A target density among crystals of space group I-4m2

Goal: among 13 crystals of space group I-4m2, find one whose density is 3.75 g/cm³ within 0.10 g/cm³. Method: PET-OMAD-S calculations in UPET, one candidate after another. The following table shows each candidate with its known mean atomic mass.

| candidate | mean atomic mass (u) |
|---|---|
| CsKAgBiI4Br2 | 115.6 |
| Al2InAsP2 | 50.9 |
| ZnCd2SeS2 | 72.2 |
| HfPdRuSi2 | 88.4 |
| AlIn6Sb7 | 112.0 |
| Al2GaP2N | 33.3 |
| Al2Ga2InAs5 | 68.3 |
| AlIn2AsN2 | 59.9 |
| Al3As2N | 40.8 |
| Sc2GeTe2Se2 | 82.2 |
| HfGeO4 | 52.5 |
| YV2BiO8 | 44.0 |
| RbAlH4 | 19.4 |

To decide which candidate to try, we use what is known about crystals of space group I-4m2. Earlier results show that those with a higher mean atomic mass mostly have a higher density.

Candidate 1 is YV2BiO8, with a calculated density of 5.35 g/cm³.

The result is above the target. The next choice is a crystal with a lower mean atomic mass: Al2GaP2N, at 33.3 u. It gives 3.38 g/cm³.

Linear estimate from the last two results: mean atomic mass about 35.3 u. The nearest remaining candidate, Al3As2N at 40.8 u, gives 3.82 g/cm³.

This crystal meets the target of 3.75 g/cm³ within the tolerance. The search ends here, after three runs.